Among 8 crystals of space group P3m1, we look for one whose band gap is 1.279 eV, give or take 0.050 eV, using HSE06+D3(BJ)-ATM in the unnamed plane-wave code to calculate one candidate after another. All geometries had first been relaxed with PBE+D3(BJ), a different method from the one used here.

The following table lists the known mean atomic mass of each candidate.

```
candidate  mean atomic mass (u)
Ga4Te3Se                     93
Ga4TeSe3                     80
W3MoSe6S2                    99
Mo2TeSe2S                    85
WMoSe3S                      91
Pt2TeSe2S                   118
Ga4Te3S                      87
PtW3Se6S2                   107
```

Among crystals of space group P3m1, a higher mean atomic mass has mostly gone with a smaller band gap in earlier results, and the search uses this to pick candidates. The search starts with Pt2TeSe2S, whose band gap turns out to be 0.000 eV. The value is below the target, so the next choice is Ga4Te3S, with a lower mean atomic mass of 87 u, and it gives 0.906 eV. The result is too low. Aiming higher, we pick a candidate with a lower mean atomic mass, namely Ga4TeSe3 with 80 u, and obtain 1.260 eV. That matches the target of 1.279 eV within the tolerance, so the search ends with this crystal.